This part looks for a crystal among 15 crystals that contain sodium whose mean nearest-neighbour distance is 2.2152 Å, with a tolerance of 0.0300 Å. Candidates are calculated one after the other with PBEsol, using VASP. Each candidate's mean atomic mass is known in advance and appears in the table below.

```
candidate,mean atomic mass (u)
NaLuPd6O8 (Pm-3),60.28
Na3Lu2YS6 (C2/m),58.35
NaAlTe2 (I4/mcm),76.29
NaSr6LiIr2O12 (R32),51.46
NaCa6LiN2 (P-6m2),29.84
NaZr2AlO6 (P4/mmm),32.84
NaAgH2O2 (Pma2),27.48
Na4I3F (Pm-3m),61.46
NaIrS2 (P-3m1),69.83
NaLiLu2O4 (I-4m2),55.48
Na8HfO6 (R-3),30.56
NaNb2AgO6 (R3),41.27
Na2NiO2 (Cmc2_1),27.33
Na2CoGeO4 (P-3m1),30.19
NaAgO (P4/mmm),48.95
```

The choice of candidates was guided by a trend seen in earlier results for crystals that contain sodium: those with a higher mean atomic mass mostly have a larger mean nearest-neighbour distance.

1. The first candidate is NaNb2AgO6, and its mean nearest-neighbour distance comes out as 1.9958 Å.
2. The result lies below the target, so NaAgO is tried next, as its mean atomic mass is higher (48.95 u). It gives 2.1468 Å.
3. The last two results give a straight line. The target lies at a mean atomic mass of about 52.43 u. Of the candidates left, NaSr6LiIr2O12 is closest (51.46 u). It gives 2.1514 Å.
4. Since the result is below the target, a crystal with a higher mean atomic mass is chosen next. This is Na3Lu2YS6, whose mean atomic mass is 58.35 u, and it gives 2.7231 Å.
5. A straight line through the two latest results points to a mean atomic mass near 52.23 u. The remaining candidate closest to this is NaLiLu2O4 (55.48 u). The calculation yields 2.2083 Å.

This result is close enough to the target of 2.2152 Å, so the search ends with this crystal after five runs.